This entry seeks a crystal with a band gap of 1.025 eV, within 0.080 eV, among 13 crystals that contain sulfur. Each candidate is calculated in turn with r2SCAN+D3(BJ), using VASP.

For each candidate, the volume per atom has already been calculated. The values are as follows.

| candidate | volume per atom (Å³) |
|---|---|
| VS2 (R3m) | 16.7 |
| Si2TeS3 (Cm) | 27.7 |
| In6Te2Se3S (Cm) | 31.6 |
| TiSnSe3S (Pm) | 23.6 |
| SnS2 (P6_3/mmc) | 22.7 |
| TaSn2SeS5 (P3m1) | 22.2 |
| Zr2Se3S (Cm) | 24.9 |
| ReW3S8 (P-6m2) | 17.9 |
| TaWTe2S2 (Cm) | 22.0 |
| CdSnS2 (R3m) | 27.5 |
| W2SeS3 (Pmn2_1) | 18.6 |
| GaInSeS2 (Cmc2_1) | 23.3 |
| HfS2 (P6_3/mmc) | 22.1 |

In earlier results for crystals that contain sulfur, those with a larger volume per atom have mostly shown a larger band gap. The search makes use of this.

The search begins with Zr2Se3S, which gives 0.726 eV.

The result falls short of the target. The next candidate is therefore CdSnS2, whose volume per atom is larger at 27.5 Å³, and it yields 0.984 eV.

The result falls within the tolerance of the target, so this is the crystal being sought.